## Picking a crystal by its maximum zone-centre phonon frequency without LO shift from crystals that contain arsenic

Which of 10 crystals that contain arsenic has a maximum zone-centre phonon frequency without LO shift of 418 cm⁻¹, within 7 cm⁻¹? The maximum zone-centre phonon frequency without LO shift is calculated with r2SCAN in the unnamed plane-wave code, one candidate at a time.

The bulk modulus of each candidate is known from earlier calculations:

```
candidate    structure  bulk modulus (GPa)
RbSn2AsBr2       P-6m2                30.2
Mo2AsN           P-6m2               256.4
Sr2Ca2As2O        Imm2                53.4
Ga2InSbAs2        Imm2                56.9
AlGaIn2AsP3         Cm                74.6
SrVNiAs2         I-4m2                70.0
Ga4SbAsP2           Cm                72.3
La5As4P           Immm                70.8
Ga4SbAs2P         P3m1                67.9
AlInBiAs            Pm                50.2
```

Among crystals that contain arsenic, a higher bulk modulus has mostly gone with a higher maximum zone-centre phonon frequency without LO shift in earlier results, and the search uses this.

We start with SrVNiAs2 and obtain 317 cm⁻¹.

The value falls short of the target, so the next candidate has a higher bulk modulus. AlGaIn2AsP3, at 74.6 GPa, gives 423 cm⁻¹.

It meets the target 418 cm⁻¹, and the search ends with this crystal.